For ZnSiN2 (P3m1), which biaxial strain in the (0001) plane gives a band gap of 0.904 eV within 0.020 eV? Calculations with PBEsol in Quantum ESPRESSO 7.5 answer this. Runs are possible at -2, -1, 0, +1 and +2 % only.

The first run is at +1 %. It gives 0.682 eV. The result falls short. A second setting is needed to see the slope. At −1 % we get 0.840 eV.

A linear estimate puts the target near −1.8 %. The run at −2 %, the nearest available, gives 0.891 eV. This is within the tolerance. The search ends after three runs.